How the biaxial strain in the (0001) plane changes the volume per atom of Nb6Fe7 (R-3m)

Here is our question. At which biaxial strain in the (0001) plane does the volume per atom of Nb6Fe7 (R-3m) reach 14.515 Å³, within 0.020 Å³? We answer it with SevenNet-l3i5 calculations in SevenNet. Only the following settings can be chosen for a run: -1, 0, +1 and +2 %.

First we try 0 %. We obtain 14.235 Å³. The current value is too low. Here the physics helps, since stretching a crystal usually gives it more volume. The next setting is therefore +1 %. It gives 14.372 Å³. A straight line through the two latest points crosses the target at roughly +2.0 %. So we go to +2 %, the nearest setting. This gives 14.513 Å³. That is what we wanted. The target of 14.515 Å³ is reached within the tolerance, and the search ends after three runs.